For TaWSi2C4 (P3m1), the aim is a volume per atom of 11.80 Å³, within 0.02 Å³. The question is what biaxial strain in the (0001) plane gets there, and PBE calculations in VASP answer it. Not every setting is open to calculation. Runs can be carried out at -2.4, -1.6, -0.8 and 0 % only.

To begin with, a calculation at 0 % yields 12.07 Å³.

It is well established that stretching a crystal usually gives it more volume. Given that the current value is too high, −0.8 % is the natural next choice, and it yields 11.94 Å³.

Going by a straight line through the last two runs, the target should be near −1.66 %. The nearest setting, −1.6 %, produces 11.80 Å³.

That is within the tolerance, so the search ends after three runs.

All the runs mentioned so far appear in the table below, listed in the order in which they were made.

```
strain (%)	volume per atom (Å³)
0	12.07
-0.8	11.94
-1.6	11.80
```